### Search over biaxial strain in the (001) plane for a chosen in-plane stress of TiTaMo4 (P2/m)

The in-plane stress of TiTaMo4 (P2/m) was to be brought to 4.7 GPa, within 0.5 GPa, by choosing the biaxial strain in the (001) plane. Each run used r2SCAN in VASP 6.6.1. Runs were possible only at -1.5, -0.75, +0.75 and +1.5 %.

The search started at +0.75 %, which gave 2.4 GPa. The last value came out too low. As more stretching needs more tensile stress, the appropriate side was clear, and +1.5 % produced 4.8 GPa. This was within the tolerance, and the search for 4.7 GPa ended after two runs.